The lattice parameter c of ZrTaCu2 (P4mm) depends on the pressure. The setting at which it reaches 9.196 Å, within 0.006 Å, is located here by calculations with EAM in LAMMPS. The available settings are restricted to 0, 2, 4 and 6 GPa, and no intermediate values can be computed.

The first run, at 6 GPa, gives 9.073 Å. At this stage the result is too low. It is known that pressure usually shortens the lattice parameters, and the search therefore moves to 4 GPa, where the value is 9.114 Å. On a linear estimate from the preceding two runs, the target should be met near 0.0 GPa. The next run is at 0 GPa, the nearest setting available, and gives 9.198 Å. This result agrees with the target of 9.196 Å within the tolerance, and the search ends after three runs.